# Determination of the share of Ga replaced by In required for a target longitudinal speed of sound in Sc3Al3Ga5BN12 (P31m)

For Sc3Al3Ga5BN12 (P31m), the share of Ga replaced by In required to bring the longitudinal speed of sound to 6.82 km/s, within 0.03 km/s, was established by a series of PBEsol calculations with the unnamed code. No runs are possible at settings other than 40, 60, 80 and 100 %.

A value of 7.07 km/s resulted from the initial run at 80 %. As the result exceeded the target and one run does not indicate the direction, a second calculation was performed at 40 %, yielding 7.44 km/s.

A step in the opposite direction, to 100 %, was taken because the previous one had increased the deviation. This gave 6.83 km/s. The deviation from the target of 6.82 km/s is smaller than the tolerance, and the search was stopped at this point.